**Searching crystals that contain aluminium for a target density**

Which of 11 crystals that contain aluminium has a density of 6.14 g/cm³, within 0.30 g/cm³? We calculate the density one candidate at a time with LAK in VASP. The following table gives the mean atomic mass, known in advance, for each candidate.

| candidate | structure | mean atomic mass (u) |
|---|---|---|
| ScAl3N4 | Cm | 22.7 |
| Sc2AlInO6 | R3 | 32.8 |
| AlHO2 | Pa-3 | 15.0 |
| AlAuSe2 | P-3m1 | 95.5 |
| CaHfAl2O6 | P4/mmm | 36.9 |
| TaAlPb2O6 | P4/mmm | 71.8 |
| AlIr | CsCl type | 109.6 |
| AlAuS2 | P-3m1 | 72.0 |
| AlCu2 | I4/mmm | 51.4 |
| AlIn2AsP2 | P3m1 | 65.6 |
| Al3AsPN | Imm2 | 33.5 |

Earlier results for crystals that contain aluminium show that those with a higher mean atomic mass mostly have a higher density. We use this to guide the choice.

We start with AlHO2, which gives 3.67 g/cm³. The value falls short, and CaHfAl2O6 (mean atomic mass 36.9 u, which is higher) comes next, giving 6.26 g/cm³. This is the crystal we look for, and no further candidates are needed.